Among 15 crystals of space group R-3m, I looked for one with a mean nearest-neighbour distance of 2.64 Å to within 0.05 Å, running r2SCAN in VASP 6.6.1 on one candidate after the other.

The mean atomic mass is already known for every candidate and is listed below.

```
candidate  mean atomic mass (u)
Sr3V2O8                   37.90
BaNa6Sb                   49.63
YAlN2                     35.98
BaMgC2O6                  28.17
NaBiF4                    51.33
Ti3V2N5                   31.55
PtGeO2                    74.93
KBiF4                     54.01
ScGaN2                    35.67
LuTlO2                   102.84
TaNbAs2                  105.92
RbBiF4                    61.74
SrMgTe2                   91.78
CuBiSe2                  107.62
CuBiH4                    46.09
```

Earlier results for crystals of space group R-3m show that those with a higher mean atomic mass mostly have a larger mean nearest-neighbour distance. That guides the choice of the next candidate.

First up is KBiF4. Its mean nearest-neighbour distance comes out at 2.38 Å.

The result is below the target, so I moved to a crystal with a higher mean atomic mass, namely PtGeO2 at 74.93 u. It gives 2.04 Å.

This run on PtGeO2 did not follow the expected trend, so the mean atomic mass is not the only thing that counts. The search continues. Since the value falls short, a candidate with a higher mean atomic mass comes next. That is CuBiSe2 (107.62 u), which gives 2.76 Å.

Linearly, the last two results point to a mean atomic mass near 102.17 u. The next candidate is LuTlO2, whose mean atomic mass of 102.84 u is nearest, and it gives 2.41 Å.

Drawing a straight line through the last two results gives a mean atomic mass of roughly 105.98 u. The closest remaining match is TaNbAs2 at 105.92 u, with a result of 2.62 Å.

With this result inside the tolerance, the search is complete after five runs.